**Finding a crystal with a given maximum zone-centre phonon frequency without LO shift among crystals of two elements**

This section identifies which of 11 crystals of two elements has a maximum zone-centre phonon frequency without LO shift of 677 cm⁻¹, within 10 cm⁻¹. We calculated candidates one by one with PBE+rVV10L in VASP 6.6.1.

We list below the mean nearest-neighbour distance of each candidate. The values come from earlier calculations.

```
candidate	structure	mean nearest-neighbour distance (Å)
TiSi	Cmmm	2.6298
LaHg	CsCl type	3.3662
NbN	rock salt	2.2045
Mg2Sn	antifluorite	2.9458
TiAl	P4/mmm	2.8183
Cu3Au	Cu3Au type	2.6600
ZnNi	CsCl type	2.4950
SiGe	zinc blende	2.4247
LaZn	CsCl type	3.2359
LuB2	P6/mmm	2.1185
AuSn3	Cu3Au type	3.2612
```

Among crystals of two elements, a larger mean nearest-neighbour distance mostly goes with a lower maximum zone-centre phonon frequency without LO shift, according to earlier results. This trend guided the search.

For LaZn, the first candidate, the maximum zone-centre phonon frequency without LO shift is 118 cm⁻¹. The result falls short of the target. LuB2, with its smaller mean nearest-neighbour distance of 2.1185 Å, gives 681 cm⁻¹. LuB2 meets the target with 681 cm⁻¹, after two runs.